This search varies the pressure for Si (diamond). The target is a lattice parameter a of 5.382 Å, give or take 0.005 Å. The calculations use SCC-DFTB in DFTB+ 25.1. Runs are possible only at 0, 1.5, 3, 4.5 and 6 GPa.

A run at 0 GPa comes first. It gives 5.459 Å.

The current value is too high. The next setting follows from physics, because pressure usually shortens the lattice parameters. We choose 3 GPa. It yields 5.407 Å.

A linear estimate from the last two runs points to about 4.4 GPa. We run at 4.5 GPa, the closest setting available. The result is 5.383 Å.

The tolerance is met, so the search ends. It took three runs in total.